Which of 11 crystals of space group Pm has a longitudinal speed of sound of 6.19 km/s within 0.09 km/s? Candidates calculated in turn with MACE-MPA-0 using MACE.

From earlier calculations, volume per atom is already available for each candidate:

| candidate | volume per atom (Å³) |
|---|---|
| Ta3Nb3CN5 | 11.551 |
| Mn2Cu4SiGeS8 | 19.079 |
| Ni3IrSiGe3 | 13.919 |
| Ni2PtRuSi2Ge2 | 14.207 |
| Si3Ge2PbN8 | 12.251 |
| TiNbWN3 | 10.149 |
| ReMoSbS2 | 18.838 |
| Au3Pd5Sn8 | 21.883 |
| Pt3Ir5WMo7 | 15.013 |
| Sc2AlGaCd2O8 | 12.440 |
| In3AsPN | 23.265 |

The choice of candidates relies on earlier results for crystals of space group Pm, in which a larger volume per atom has mostly come with a lower longitudinal speed of sound.

The first candidate, Mn2Cu4SiGeS8, gives 5.18 km/s. Below target, so smaller volume per atom next: Pt3Ir5WMo7, volume per atom 15.013 Å³, gives 5.69 km/s. Linear estimate puts the volume per atom at about 11.027 Å³, so Ta3Nb3CN5 (11.551 Å³) is next. It gives 6.40 km/s. A line through the last two points gives volume per atom near 12.575 Å³. Sc2AlGaCd2O8, at 12.440 Å³, is nearest. Result 6.20 km/s. That meets the target of 6.19 km/s, so this crystal is the one looked for. Stopped after four runs.